### Share of Sn replaced by Al and the lattice parameter a of GeSn (zinc blende)

This part of the data set records a search for the share of Sn replaced by Al that brings the lattice parameter a of GeSn (zinc blende) to 6.084 Å, to within 0.005 Å, using calculations with PBEsol in GPAW 26.7.0. Runs can be carried out at 0, 6.25, 12.5 and 25 % and at no other settings.

A first calculation at 25 % returns 6.017 Å. The search began at one end of the settings, where the result turned out too low. Only one direction was left open after that, and the following run, at 6.25 %, gave 6.084 Å. That result lies close enough to the target of 6.084 Å, and no further runs were needed.